Finding a crystal with the right band gap among crystals that contain selenium

Our goal is to find, among 12 crystals that contain selenium, a crystal with a band gap of 1.625 eV, to within 0.040 eV. The band gap is calculated with PBE0@PBE in GPAW, one candidate at a time. The geometry of each crystal comes from an earlier relaxation with PBE+D3(BJ).

We don't have to calculate the mean atomic mass. It is already known for all candidates:

| candidate | mean atomic mass (u) |
|---|---|
| Sn2Se3S (Pm) | 84.40 |
| Al4Se3S (Pm) | 47.11 |
| W2Mo2SeS7 (Pm) | 71.91 |
| ZrHf2Se6 (P-31m) | 102.45 |
| As2Se3 (C2/m) | 77.35 |
| ZrHfSnSe6 (P3m1) | 95.81 |
| WMoSe4 (C2/m) | 99.28 |
| Ga4In4Se5S3 (P3m1) | 76.83 |
| Ga2SeS (Cm) | 62.62 |
| Sn2SeS3 (Pmc2_1) | 68.76 |
| Ga2In2Se3S (P3m1) | 79.76 |
| Sn3Se2S4 (P3m1) | 71.37 |

We can use a trend from earlier results: among crystals that contain selenium, when the mean atomic mass goes up, the band gap mostly goes down. So when the band gap should be smaller, we pick a candidate whose mean atomic mass is higher. We start with Ga2SeS, and its band gap comes out as 2.586 eV. The result exceeds the target, so a higher mean atomic mass is needed. ZrHf2Se6 has 102.45 u and gives 1.653 eV. This is the crystal we were looking for, so the search ends here.